Among 9 crystals that contain ruthenium, I am looking for one with a density of states near the Fermi level of 0.653 states/eV per atom, within 0.030 states/eV per atom. I calculate the density of states near the Fermi level one candidate at a time with LDA (VWN) in FLEUR MaX-R8.1. For the structures I used geometries previously relaxed with PBE. The mean atomic mass of each candidate is already known and is listed below.

| candidate | mean atomic mass (u) |
|---|---|
| RuW (P4/mmm) | 142 |
| Ni2Ru3 (P-3m1) | 84 |
| TiCoRuW (P4mm) | 98 |
| Ti2Cu3RuW2 (I4mm) | 94 |
| TiTaCoRu (P4mm) | 97 |
| FeRuBi2O6 (R3) | 67 |
| Pt2Ru3 (P-3m1) | 139 |
| Pt2Ru (Immm) | 164 |
| TaRuO4 (Cmmm) | 58 |

For crystals that contain ruthenium, the density of states near the Fermi level is mostly higher where the mean atomic mass is higher, according to earlier results. This guided my choice. I started with FeRuBi2O6. Its density of states near the Fermi level comes out as 0.724 states/eV per atom. Above target, so the next candidate is TaRuO4, with a lower mean atomic mass of 58 u. It gives 0.653 states/eV per atom. I therefore ended the search here, since this is the crystal I set out to find.